**Search among crystals that contain beryllium for a target band gap**

Which of 10 crystals that contain beryllium has a band gap of 3.1 eV, within 0.1 eV? Candidates are calculated one at a time with PBE+D3 in SIESTA.

The mean nearest-neighbour distance of each candidate is known from earlier calculations. The values are listed below.

\begin{tabular}{lrr}
\hline
candidate & structure & mean nearest-neighbour distance (Å) \\
\hline
La2Be3P4 & P-6m2 & 2.2890 \\
Be2SeS & P-4m2 & 2.1279 \\
BeSe & zinc blende & 2.2309 \\
BeGeAsP & I2\_12\_12\_1 & 2.2407 \\
Be3Cd4Te6Se & Cm & 2.5289 \\
BeSe & wurtzite & 2.2339 \\
BeS & zinc blende & 2.0931 \\
ZnBeGe2As2P2 & C2 & 2.2715 \\
BeO & wurtzite & 1.6500 \\
BeTe & wurtzite & 2.4356 \\
\hline
\end{tabular}

Among crystals that contain beryllium, a larger mean nearest-neighbour distance mostly goes with a smaller band gap. This is known from earlier results. We use it to choose the next candidate.

The search starts with La2Be3P4, which gives 0.0 eV. The result is below the target. A smaller mean nearest-neighbour distance is chosen next: BeS, with 2.0931 Å, which gives 3.1 eV. The crystal therefore meets the target. No further candidates were examined.